At which biaxial strain in the (001) plane does the mean nearest-neighbour distance of ZnS (rock salt) come to 2.47 Å, within 0.01 Å? Calculations with r2SCAN+D3(BJ), run in GPAW, are used to find out. Runs can be carried out at -2.4, -1.6, -0.8 and 0 %, and nowhere in between.

Starting at −0.8 %, the result is 2.49 Å. At this stage the result is too high. It is known that stretching a crystal usually moves its atoms apart, so the search moved to −2.4 %, which gave 2.45 Å. A straight line through the last two runs reaches the target at about −1.60 %. The nearest available setting is −1.6 %, which gives 2.47 Å. That is close enough to the target of 2.47 Å, and the search stops after three runs.